We sought the biaxial strain in the (001) plane at which CdCu2SnSe4 (I-42m) had a volume per atom of 24.043 Å³, within 0.010 Å³, and answered the question with PBEsol in Quantum ESPRESSO. Only the settings -0.5, 0, +0.5 and +1 % were open to calculation.

The search began at 0 %, where the value came out at 23.971 Å³. The current result was too low. As stretching a crystal usually gives it more volume, the setting was moved to +1 %, where the value came out at 24.128 Å³. A straight line through the last two runs reached the target at about +0.46 %. The nearest available setting was +0.5 %, which gave 24.047 Å³. It fell within the tolerance, so the search stopped at this point.

For reference, every run of this search is collected below in chronological order.

```
strain (%)  volume per atom (Å³)
0                         23.971
1                         24.128
0.5                       24.047
```